This section looks for the share of Si replaced by Zn at which the lattice parameter c of TiNbSi4 (F222) is 8.745 Å, within 0.005 Å. All runs use MACE-MPA-0 in MACE. The accessible settings are limited to 0, 4.17, 6.25 and 25 %, and no intermediate values can be run.

The first run, at 0 %, gives 8.707 Å. Because the opening run used the extreme setting and fell short of the target, the remaining options all lie on one side of it. Next in line is 6.25 %, with a result of 8.744 Å. The search is complete, since this value is within the tolerance.